Searching crystals of space group C222 for a given volume per atom

This brief searches 11 crystals of space group C222 for one whose volume per atom is 24.2 Å³, to within 0.5 Å³. Each candidate is calculated in turn with optB86b-vdW, using VASP 6.6.1. For every candidate, the mean atomic mass is known in advance and given below.

| candidate | mean atomic mass (u) |
|---|---|
| Ti3VSi8 | 34.9 |
| Y2Sc5InN8 | 39.3 |
| Ti3TaSi8 | 45.8 |
| CoAuSn8 | 120.6 |
| Y2Sc5AlN8 | 33.9 |
| CoNiSn8 | 106.7 |
| Ti3NbSi8 | 38.4 |
| HfW2Si6 | 79.4 |
| CoAgSn8 | 111.6 |
| Ti3MoSi8 | 38.7 |
| Y2Sc5GaN8 | 36.5 |

For crystals of space group C222, earlier results suggest that the mean atomic mass and the volume per atom tend to rise together. Candidates with a higher mean atomic mass are therefore expected to have a larger volume per atom. The search begins with Y2Sc5InN8. Its volume per atom is 12.4 Å³. Too low. A higher mean atomic mass should help, so CoAuSn8 (120.6 u) comes next and yields 23.9 Å³. This crystal is the one that was looked for, and the search ends here.